**Finding the strain along [010] under uniaxial stress at which Sn3Te2Se (C2/m) reaches a target transverse strain**

This search targets a transverse strain of -0.293 % (within 0.050 %) for Sn3Te2Se (C2/m) by varying the strain along [010] under uniaxial stress. All runs use PET-MAD-S 1.6 in UPET 0.3.1. The settings available to me were -1.6, -0.8, +0.8 and +1.6 %, and I have no results in between.

The initial run at -0.8 % gives a value of 0.264 %. At this point my result was too high. It is known that a crystal that is stretched in one direction usually shrinks across it, so the next setting I chose was +1.6 %, and it yielded -0.539 %. The last two runs, joined by a straight line, put the target at roughly +0.86 %. At +0.8 %, the nearest available setting, I find -0.279 %. This matches the target of -0.293 % within the tolerance, so I stopped the search after three runs.